# Picking a crystal with a given maximum atomic spin moment from films with (10-10) faces

We are looking for a crystal among 9 films with (10-10) faces with a maximum atomic spin moment of 3.90 μB, give or take 0.10 μB. Each candidate is calculated in turn with PBE in Quantum ESPRESSO 7.5. We start from the density of states near the Fermi level of the candidates, which earlier calculations have already provided.

| candidate | crystal structure | film | DOS within 0.2 eV of the Fermi level (states/eV per atom) |
|---|---|---|---|
| CoRu3(10-10) | – | 9 Å, Co at the surface | 1.27 |
| Ni2Pd(10-10) | CdI2 type | 9.1 Å | 1.67 |
| Ti4Ag(10-10) | – | 13 Å, Ag at the surface | 1.03 |
| FeBC(10-10) | P6_3mc | 7.1 Å | 0.54 |
| CoRh(10-10) | R-3m | 3.8 Å | 1.58 |
| MnZnTe2(10-10) | P-3m1 | 7.1 Å | 0.40 |
| Ni3Pt(10-10) | – | 9 Å, Pt at the surface | 1.70 |
| Cr3Sb2P(10-10) | – | 10 Å, P at the surface | 0.59 |
| ZnCo(10-10) | P6/mmm | 15.5 Å | 0.80 |

The choice is guided by a trend seen in earlier results for films with (10-10) faces: the ones with a higher density of states near the Fermi level mostly have a smaller maximum atomic spin moment.

The first candidate is Ni3Pt(10-10), and its maximum atomic spin moment comes out as 0.79 μB. The result is below the target, so we move to a lower density of states near the Fermi level and try FeBC(10-10), at 0.54 states/eV per atom. It gives 2.58 μB. Since that falls short, we go for a lower density of states near the Fermi level. MnZnTe2(10-10), with a density of states near the Fermi level of 0.40 states/eV per atom, gives 4.16 μB. After three runs, the search ends without a hit. The results and the search rule point to a density of states near the Fermi level between 0.40 states/eV per atom and 0.54 states/eV per atom for the crystal we are after, and no candidate left on the list sits there. Closest result: MnZnTe2(10-10), with 4.16 μB.